# Search over biaxial strain in its plane for a target minimum direct gap of VReS4 (single layer)

The aim was to find the biaxial strain in its plane at which the minimum direct gap of VReS4 (single layer) reached 1.411 eV, within 0.020 eV. Each run was an LDA (VWN) calculation in FLEUR. Before these calculations, all structures were relaxed with r2SCAN. Only -2, -1, 0, +1 and +2 % were available as settings for the runs.

A first run was made at 0 %, giving 1.310 eV.
The value was below the target. With only one run the direction was unknown, so a second run followed at +1 %, giving 1.227 eV.
A linear estimate from the last two runs put the target at about -1.2 %, so the next run was at -1 %, the closest setting available. It gave 1.402 eV.
Since this lay within the tolerance, the search was complete.